The task is to find which of 11 films with (100) faces has an ionisation energy of 8.9 eV, within 0.1 eV. For this, the ionisation energy of one candidate after another is calculated with PBE, using VASP.

The band gap of each candidate is known from earlier calculations and is listed in the following table.

| candidate | crystal structure | film | band gap (eV) |
|---|---|---|---|
| BaZnPF(100) | P4/nmm | 8.3 Å | 1.2 |
| Al5AsP4(100) | I-4 | 8.8 Å | 0.6 |
| Ga2InN3(100) | Cmc2_1 | 10.0 Å | 1.2 |
| CdSb2(100) | Pna2_1 | 22.7 Å | 0.7 |
| SrSnO3(100) | Pnma | 8.7 Å | 1.4 |
| ZrO2(100) | P4_2/mnm | 9.8 Å | 3.9 |
| Ga3As2P(100) | Imm2 | 8.0 Å | 1.1 |
| LaAlO3(100) | I4/mcm | 8.1 Å | 3.7 |
| Cd3Te2S(100) | I-4m2 | 9.1 Å | 1.2 |
| MgZnF4(100) | Cmmm | 16.8 Å | 4.3 |
| Ga4InAs5(100) | Imm2 | 6.2 Å | 0.4 |

The choice of candidates can be guided by earlier results for films with (100) faces. In those, the ionisation energy was mostly higher when the band gap was larger.

A value of 5.2 eV is obtained for Al5AsP4(100), the first candidate.

This result is too low, so a crystal with a larger band gap is chosen next: ZrO2(100), whose band gap is 3.9 eV. It gives 7.5 eV.

The result lies below the target. For this reason MgZnF4(100) is taken next, as its band gap is larger (4.3 eV). A value of 8.9 eV is obtained.

The target, 8.9 eV, is met within the tolerance, so the search ends with this crystal after three runs.